## Searching crystals that contain indium for a given maximum zone-centre phonon frequency without LO shift

Which of 10 crystals that contain indium has a maximum zone-centre phonon frequency without LO shift of 170.83 cm⁻¹, within 10.00 cm⁻¹? I calculate the maximum zone-centre phonon frequency without LO shift with AM05 in SIESTA 5.4.2, one candidate at a time. As a guide, here is the known mean atomic mass of each candidate.

| candidate | structure | mean atomic mass (u) |
|---|---|---|
| AlInO3 | R3m | 38 |
| AlIn2As3 | Imm2 | 80 |
| In2O | Pn-3m | 82 |
| GaInP2 | R3m | 62 |
| GaInAsP | Pmm2 | 73 |
| AlGaIn2Sb4 | P-42m | 102 |
| InCd2AuSe4 | I-42m | 107 |
| Sc3InN | Pm-3m | 53 |
| AgInTe2 | I-42d | 119 |
| NaIn2 | P6/mmm | 84 |

Earlier results on crystals that contain indium link a higher mean atomic mass to a lower maximum zone-centre phonon frequency without LO shift in most cases, and I rely on that when picking candidates.

My first calculation is for Sc3InN, and it gives 484.78 cm⁻¹.

Too high, so the next candidate should have a higher mean atomic mass. I pick InCd2AuSe4, with 107 u, which gives 205.71 cm⁻¹.

Fitting a straight line through the two latest results, I estimate a mean atomic mass of about 114 u. No remaining crystal is closer than AgInTe2, with 119 u, which gives 165.23 cm⁻¹.

This is the crystal I was looking for, so the search ends here.